Picking a crystal from crystals that contain oxygen to match a set band gap

Question: which of these 13 crystals that contain oxygen reaches a band gap of 2.113 eV, within 0.200 eV? I answer it by calculating candidates one by one with r2SCAN in VASP. From earlier calculations, the candidates have the following formation energies.

| candidate | structure | formation energy (eV/atom) |
|---|---|---|
| Ta4Nb2O15 | Cm | -3.00 |
| La2MgHfO6 | R-3 | -3.71 |
| LaMg2TaO6 | P4/mmm | -2.14 |
| TiNbPb2O6 | R3m | -2.41 |
| KLaZr2O6 | I-42m | -3.53 |
| BaZnSO | Cmcm | -2.07 |
| LiCu7O4 | C2/m | -0.69 |
| CdAl2O4 | spinel | -2.74 |
| Mg2ZnSnO4 | Cmmm | -1.89 |
| Hf2SnO6 | Immm | -3.09 |
| MgSb2O6 | P4_2/mnm | -2.03 |
| InPO4 | Cmmm | -1.77 |
| VZnO3 | Cmcm | -2.26 |

Earlier results for crystals that contain oxygen show that those with a higher formation energy mostly have a smaller band gap. I use this to choose the next candidate. First I calculate BaZnSO: 2.695 eV. To bring the value down I need a higher formation energy, so I calculate InPO4 (-1.77 eV/atom) and find 1.773 eV. A straight line through the last two results puts the target at a formation energy of about -1.88 eV/atom. Of the crystals left, Mg2ZnSnO4 comes nearest (-1.89 eV/atom), and it gives 0.216 eV. With Mg2ZnSnO4 I went further from the target, contrary to the rule of thumb. The formation energy alone does not decide the matter, and I go on. To bring the value up I need a lower formation energy, so I calculate MgSb2O6 (-2.03 eV/atom) and find 2.029 eV. This crystal meets the requirement, and the search ends.